**The share of Nb replaced by W at which HfNb3O8 (Pmmm) reaches a target volume per atom**

We ask at which share of Nb replaced by W the volume per atom of HfNb3O8 (Pmmm) reaches 11.9 Å³ within 0.1 Å³, and answer this with PBEsol calculations in VASP. We compute this quantity only at 0, 33.3, 66.7 and 100 %.

Starting at 100 %, we obtain a value of 11.4 Å³. The search starts at one end of the range, where the value turns out too low. The remaining settings all lie on one side, and the run with 66.7 % returns 11.6 Å³. We continue in the same direction to 33.3 %, because the last step did not go far enough, and obtain 11.7 Å³. Moving further, to 0 %, gives 11.9 Å³, as the previous step went the right way but stopped short of the target. With this value inside the tolerance around the target of 11.9 Å³, the search concludes.